## Finding the pressure that gives Ti (hcp) a chosen density

For Ti (hcp), the density depends on the pressure. The search seeks a density of 4.595 g/cm³, within 0.040 g/cm³. The calculations use LAMMPS with MEAM. Calculations are available only at 0, 5, 10 and 15 GPa.

The first run is made at 5 GPa. The result is 4.707 g/cm³. So far the value was too high. The search moved to 0 GPa because pressure raises the density. This run gave 4.514 g/cm³. The results for 0 GPa and 5 GPa lie on either side of the target of 4.595 g/cm³. These two settings are neighbours, so no setting between them is available. Neither result is within the tolerance. The nearer one is 0 GPa, at 4.514 g/cm³. A straight line between them gives about 2.1 GPa.